Target for this search: a density of 6.508 g/cm³ for FeSi (P2_13), within 0.009 g/cm³, set by choosing the biaxial strain in the (111) plane. The runs are done with MACE-MPA-0 in MACE. At present, the calculations can be carried out at -1, -0.5, 0, +0.5 and +1 % only.

The search begins at -1 %, which gives 6.578 g/cm³. Our value at this stage is too high, and stretching a crystal usually lowers its density. The next setting is therefore 0 %, with a result of 6.485 g/cm³. With the target between the values at -1 % and 0 %, a run at -0.5 % follows, giving 6.532 g/cm³. At this point the search stops with no setting inside the tolerance. For the neighbours -0.5 % and 0 % the results enclose 6.508 g/cm³, and the nearer one is 0 %, with 6.485 g/cm³. Drawing a straight line between the two results gives about -0.24 % for the target.